At what pressure does the lattice parameter c of GeSnTeS (P4/mmm) come to 5.94 Å, within a tolerance of 0.01 Å? This is settled by calculations at the MACE-MPA-0 level in MACE 0.3.16. Calculations are, however, available only at 0, 1, 2 and 3 GPa, so the answer must be drawn from these settings alone.

At 0 GPa, the calculation yields 6.05 Å. Because pressure usually shortens the lattice parameters, a value that is too high indicates which side of the range to explore. The next run, at 2 GPa, yields 5.97 Å. A linear estimate from the last two points places the target near 2.7 GPa, so the next run is at 3 GPa, the closest setting available. It gives 5.94 Å. The result lies within the tolerance, so no further runs are needed.